Selecting from crystals of space group I4mm by density

We have 8 crystals of space group I4mm and want one with a density of 7.97 g/cm³, give or take 0.10 g/cm³. The density is calculated with PBE+D3(BJ), using CP2K 2026.2, for one crystal at a time.

For every candidate we already know the mean atomic mass, as the following table shows.

| candidate | mean atomic mass (u) |
|---|---|
| In4Bi3Sb | 151.00 |
| BaCuSnO4 | 54.80 |
| SrCuSnO4 | 47.70 |
| SnP | 74.84 |
| SnPbSeO2 | 87.38 |
| Ca4SbPO | 47.01 |
| CaCuSnO4 | 40.90 |
| Sr4Sn2BiSbP4 | 86.88 |

Among crystals of space group I4mm, a higher mean atomic mass has mostly gone with a higher density in earlier results. This tells us where to look first.

Our first calculation is for Sr4Sn2BiSbP4, with a result of 5.02 g/cm³.

That is too low, so we turn to a crystal with a higher mean atomic mass: In4Bi3Sb, with 151.00 u. It gives 8.53 g/cm³.

That is too high, so we turn to a crystal with a lower mean atomic mass: SnPbSeO2, with 87.38 u. It gives 8.02 g/cm³.

So this crystal fits the target within the tolerance, and we stop here.